I searched for the biaxial strain in the (0001) plane that gave SiPb3S8 (R-3m) a volume per atom of 23.8 Å³ within 0.1 Å³, calculating each setting with LDA in Quantum ESPRESSO 7.5. I was limited to runs at -0.8, 0, +0.8 and +1.6 %, so no intermediate settings were tried.

I started at 0 %, which gave 23.2 Å³.
With the result too low, I used the fact that stretching a crystal usually gives it more volume to pick the side of the next step. +0.8 % gave 23.5 Å³.
A straight line through the last two runs reached the target at about +1.60 %. The nearest available setting was +1.6 %, which gave 23.8 Å³.
With that run inside the tolerance, the search was complete after three runs.